At which share of Ti replaced by Hf does TiC (rock salt) reach a density of 10.1 g/cm³, within 0.4 g/cm³? Runs with SevenNet-0 in SevenNet 0.13.0 answer this. Only 0, 33.3, 66.7 and 100 % are open for calculation.

The starting run, at 0 %, yields 4.9 g/cm³. Too low on the first run, which already used an extreme setting. The search can only continue on the opposite side. 33.3 % gives 7.8 g/cm³.

Straight-line estimate: 60 %. Next run at 66.7 %, the nearest available, returns 10.3 g/cm³. The target is met within tolerance after three runs. No further runs.

The table below lists every run from this entry in order of execution.

```
share replaced (%)	density (g/cm³)
0	4.9
33.3	7.8
66.7	10.3
```